### Finding the strain along [001] under uniaxial stress that gives MgZn3Cd4O8 (Pm) a chosen volume per atom

I want to find the strain along [001] under uniaxial stress at which MgZn3Cd4O8 (Pm) has a volume per atom of 14.50 Å³, within 0.01 Å³. For this I use SevenNet-0 in SevenNet. My calculations are limited to the following settings: -2.4, -1.2, 0, +1.2 and +2.4 %.

At 0 % I obtain 14.54 Å³. Since the value is too high and stretching a crystal usually gives it more volume, I shift to -1.2 %. The result there is 14.50 Å³. The result lies within the tolerance of the target, so I am done after two runs.